## Dependence of the mean nearest-neighbour distance of ZnHgSeS (R3m) on biaxial strain in the (0001) plane

Target: a mean nearest-neighbour distance of 2.4653 Å ± 0.0030 Å for ZnHgSeS (R3m). Setting varied: biaxial strain in the (0001) plane. Method: PBEsol in Quantum ESPRESSO 7.5. Runs are available only at -3, -1.5, 0, +1.5 and +3 %.

We begin at 0 % and obtain 2.4387 Å. The current value is too low, and stretching a crystal usually moves its atoms apart. This points to +3 % as the next setting. It gives 2.4635 Å. The value falls inside the tolerance, and the search ends here.